The target is a Fermi velocity of 3.58 ×10⁵ m/s for HfWSiC (R3m), with a tolerance of 0.02 ×10⁵ m/s. The setting varied is the biaxial strain in the (0001) plane. Each run uses r2SCAN+rVV10 in VASP. These calculations start from structures relaxed with r2SCAN. Calculations are available only at -1.6, -0.8, 0, +0.8 and +1.6 %.

The starting point is -1.6 %. There the value is 3.90 ×10⁵ m/s. A value that is too high came from the first run. That run used a setting at the end of the range. The remaining candidates all lie on one side. -0.8 % comes next. The result is 3.80 ×10⁵ m/s. A linear estimate gives about +0.96 %. The run is made at +0.8 %, as close as the settings allow. The result is 3.57 ×10⁵ m/s. This value is close enough to the target. The search is complete.